Which of 15 crystals that contain carbon reaches a density of 1.455 g/cm³, within 0.200 g/cm³? Each candidate is calculated in turn with rVV10 in the unnamed plane-wave code.

Already known for each candidate is the mean atomic mass, listed as follows.

<table>
<tr><th>candidate</th><th>mean atomic mass (u)</th></tr>
<tr><td>H6C8O (P2_1)</td><td>7.9</td></tr>
<tr><td>TaSi4Ge2C3 (P3m1)</td><td>47.5</td></tr>
<tr><td>TiSi2SnC2 (P3m1)</td><td>41.1</td></tr>
<tr><td>AgCNO (Pm)</td><td>37.5</td></tr>
<tr><td>H6Se4C13 (P-1)</td><td>20.8</td></tr>
<tr><td>ZnH10C10Br4N2 (P2_1/c)</td><td>20.1</td></tr>
<tr><td>SiSnPbC (R3m)</td><td>91.5</td></tr>
<tr><td>Te2C (Pa-3)</td><td>89.1</td></tr>
<tr><td>Se2C (Pbcn)</td><td>56.7</td></tr>
<tr><td>NaCNO (Cm)</td><td>16.3</td></tr>
<tr><td>GePb6C5 (P3m1)</td><td>114.7</td></tr>
<tr><td>AgCNO (Ama2)</td><td>37.5</td></tr>
<tr><td>Si5Ge2C5 (Cm)</td><td>28.8</td></tr>
<tr><td>H12C20S (P-1)</td><td>8.6</td></tr>
<tr><td>TeH8C13 (P2/c)</td><td>13.3</td></tr>
</table>

For crystals that contain carbon, earlier results show that a higher mean atomic mass mostly goes with a higher density, and this guides the choice.

For Te2C, the first candidate, the density comes out as 4.255 g/cm³.

Too high. Moving to a lower mean atomic mass, the next candidate is TaSi4Ge2C3 (47.5 u), which gives 5.356 g/cm³.

Against expectation from the mean atomic mass, the result for TaSi4Ge2C3 lies further from the target. Further candidates follow. Since the result is too high, H6C8O is taken next, with its lower mean atomic mass of 7.9 u. It gives 1.382 g/cm³.

The crystal sought is thus found, its value meeting the target of 1.455 g/cm³ within the tolerance.